At what share of Ga replaced by In does GaN (wurtzite) have a density of 6.693 g/cm³, within 0.030 g/cm³? Calculations with r2SCAN in the unnamed code answer this. Calculations are available only at the following settings: 0, 12.5, 50, 75 and 100 %.

Starting at 0 % yields 6.114 g/cm³. Too low a value at the very first setting, which lies at one end of the range, leaves settings on one side only. Of these, 12.5 % is tried next and gives 6.259 g/cm³. The last two runs, joined by a straight line, point to roughly 50 %. 50 % is the closest setting available and yields 6.612 g/cm³. The last step went the right way but not far enough, so the next run goes further, to 75 %. It gives 6.763 g/cm³. No setting meets the target. Neighbouring settings 50 % and 75 % give results on either side of 6.693 g/cm³, both outside the tolerance. Of the two, 75 % comes closest with 6.763 g/cm³, and a linear interpolation places the target at about 63 %.